# Finding the pressure that gives MgB2 (P6/mmm) a chosen basal-plane phonon-limited resistivity at 300 K

Using the unnamed code with r2SCAN, we search for the pressure giving MgB2 (P6/mmm) a basal-plane phonon-limited resistivity at 300 K of 4.2 μΩ cm, within 0.1 μΩ cm. Only the settings 0, 5, 10 and 20 GPa are available for runs.

First, at 0 GPa: 6.7 μΩ cm. Since the opening run used a limiting setting and its value was too high, only one side is left to try. Running 5 GPa next gives 5.8 μΩ cm. Linearly, the last two runs point to about 13.9 GPa. Running at 10 GPa, the nearest available, yields 5.1 μΩ cm. Drawing a straight line through the last two points puts the target near 16.4 GPa. We run the closest available setting, 20 GPa, and get 4.2 μΩ cm. Since this falls within the tolerance, no further run is needed.